To find a crystal among 9 sheets that contain tellurium with an ionisation energy of 4.85 eV to within 0.03 eV, sequential r2SCAN calculations were carried out in GPAW 26.7.0. Prior to these calculations, the structures were relaxed with rev-vdW-DF2.

The band gap of each candidate, known from earlier calculations, is listed below.

```
candidate                           form  band gap (eV)
WTeSe                           4 layers          0.394
MoTe2            turned 180°, Te over Te          1.177
WMoTe4                          2 layers          1.093
WTe2                            3 layers          1.043
WMoTe2Se2                   single layer          1.378
SnTe                            2 layers          0.309
SnSb2Te4   parallel, Te over a deeper Te          0.454
Pb2TeSe                     single layer          1.139
Ge2TeSe                     single layer          0.647
```

Previous results on sheets that contain tellurium showed the band gap and the ionisation energy mostly rising together, those with a larger band gap having a higher ionisation energy. This guided the search.

First, 5.05 eV was obtained for WMoTe2Se2. The result exceeded the target, so a candidate with a smaller band gap was calculated next. For MoTe2, with 1.177 eV, the result was 5.01 eV. The last two results, joined by a straight line, pointed to a band gap of about 0.373 eV. Among those left, WTeSe was closest at 0.394 eV, and it gave 3.59 eV. A linear estimate based on the last two results gave a band gap of about 1.089 eV. The candidate WMoTe4, with 1.093 eV, was closest and resulted in 4.86 eV. The search among crystals ended here, as this candidate matched the target within the tolerance.